The density of Ta3Nb2C5 (C2/m) depends on the biaxial strain in the (001) plane. Which biaxial strain in the (001) plane gives 11.79 g/cm³, within 0.04 g/cm³? PET-OMat-S calculations in UPET 0.3.1 are used to find out. Runs are available only at -2.4, -1.2, 0, +1.2 and +2.4 %.

Starting at 0 % gives 11.58 g/cm³. The value is too low, and stretching a crystal usually lowers its density. So -2.4 % comes next. It gives 11.95 g/cm³. A straight line through the two latest runs meets the target at about -1.4 %. At -1.2 %, the nearest setting, the run gives 11.76 g/cm³. This meets the target. At -1.2 % the value is 11.76 g/cm³. The search took three runs.